### Finding the pressure that gives TiRu (CsCl type) its target Fermi velocity

This search fixes the pressure for which TiRu (CsCl type) reaches a Fermi velocity of 7.540 ×10⁵ m/s, give or take 0.010 ×10⁵ m/s. Calculations: r2SCAN, GPAW. The only settings we can calculate are 0, 1.5, 3, 4.5 and 6 GPa.

We begin with 0 GPa, which yields 7.437 ×10⁵ m/s.

The first run sits at an end of the available settings and comes out too low. That leaves settings on one side only. Next is 1.5 GPa, which gives 7.492 ×10⁵ m/s.

Drawing a straight line through the last two points puts the target near 2.8 GPa. At 3 GPa, the nearest option, we obtain 7.545 ×10⁵ m/s.

This is within the tolerance, so the search stops here.